## Finding the biaxial strain in the (100) plane at which Zr4HfO10 (I4/m) reaches a target minimum direct gap

In this protocol the biaxial strain in the (100) plane is varied until the minimum direct gap of Zr4HfO10 (I4/m), calculated with LDA in VASP 6.6.1, matches 3.33 eV within 0.01 eV. Before these calculations, the crystal structures had been relaxed with PBE. Runs are available at 0, +0.5, +1 and +1.5 % and at no other setting.

The first run, at +1 %, gives 3.39 eV. Because the value is too high and the direction of the change is not yet known, a second calculation is carried out at +0.5 %, giving 3.49 eV. Drawing a straight line through the two most recent results, we estimate that the target is reached near +1.30 %. We therefore run at +1.5 %, the closest available setting, and obtain 3.33 eV. That is close enough to the target, so the search stops at this point, having taken three runs.

The runs described above are listed in the table below in the order in which they were carried out.

| strain (%) | minimum direct gap (eV) |
|---|---|
| 1 | 3.39 |
| 0.5 | 3.49 |
| 1.5 | 3.33 |